The question here is which biaxial strain in the (0001) plane brings the band gap of Rb2PtC2 (P-3m1) to 0.987 eV, within 0.008 eV. We answer it with PBEsol calculations in VASP. Only -1.5, 0, +1.5 and +3 % are available as settings for the runs.

The first run, at 0 %, gives 1.048 eV. That lies above the target. To see which way to go, a second run is made at -1.5 %, and it gives 1.098 eV. Drawing a straight line through the last two results puts the target near +1.8 %. We take +1.5 %, the closest setting on offer, and get 0.990 eV. This is close enough to the target of 0.987 eV, and the search stops.